### Screening of crystals that contain gallium for a target formation energy

The question addressed was which of 12 crystals that contain gallium attains a formation energy of -2.53 eV/atom, within 0.06 eV/atom. The formation energy was calculated successively for single candidates, using LDA with CP2K.

Values of mean nearest-neighbour distance from earlier calculations are collected below for all candidates.

```
candidate,mean nearest-neighbour distance (Å)
Al2Ga3As3P2 (R3m),2.3868
Ga3InP4 (P-43m),2.3726
ScAlGaInN4 (Pm),1.9453
Ga2CdSnO6 (P-6m2),1.9997
ScAlGaN3 (Imm2),2.0537
ZnAlGaO4 (Imma),1.9195
GaSb11 (Cm),2.8394
AlGa4AsP4 (Cm),2.3485
Ga2BSbN2 (P3m1),1.9195
Ga3BSb3N (Cm),2.1166
Al3GaSb4 (Pm),2.6315
GaIn2Sb2As (I-4m2),2.6398
```

Since, for crystals that contain gallium, a larger mean nearest-neighbour distance has mostly been accompanied by a higher formation energy in earlier results, candidates are chosen with this in view. A first calculation for Ga3InP4 gave -0.36 eV/atom. The value exceeds the target. Accordingly, ZnAlGaO4, whose mean nearest-neighbour distance is smaller at 1.9195 Å, was calculated next and yielded -2.50 eV/atom. This crystal meets the tolerance and is recorded as the result of the search, which required two runs.